Take Si (I4/mmm). Which share of Si replaced by Ge gives it a Debye temperature of 343 K, to within 7 K? We'll find out by running r2SCAN in VASP. The choices are 0, 37.5, 62.5, 87.5 and 100 %. Those are the only settings we can run.

We start at 37.5 %. That gives 450 K. The value is too high. To see which way it moves, we need a second run. At 62.5 % it's 396 K.

Draw a straight line through the last two runs. It hits the target at about 87 %. The nearest setting we can use is 87.5 %. There we get 342 K. That is within the tolerance. We stop here.